## Biaxial strain in the (100) plane as a control on the density of states near the Fermi level of VAsCl (Amm2)

We ask at which biaxial strain in the (100) plane the density of states near the Fermi level of VAsCl (Amm2) reaches 0.65 states/eV per atom, within 0.01 states/eV per atom, and answer this with PBE+D3(BJ) calculations in VASP. It should be kept in mind that the calculations were restricted to -4.5, -3, -1.5 and 0 %.

The first run, at 0 %, gives 0.71 states/eV per atom.

A value that is too high at the very end of the range leaves only one direction open. The search accordingly moves to −3 %, where the result is 0.61 states/eV per atom.

A linear estimate from the last two results places the target near −1.8 %. We therefore run at −1.5 %, the closest available setting, and obtain 0.65 states/eV per atom.

That result is close enough to the target, so no further runs are needed. In total the search took three runs.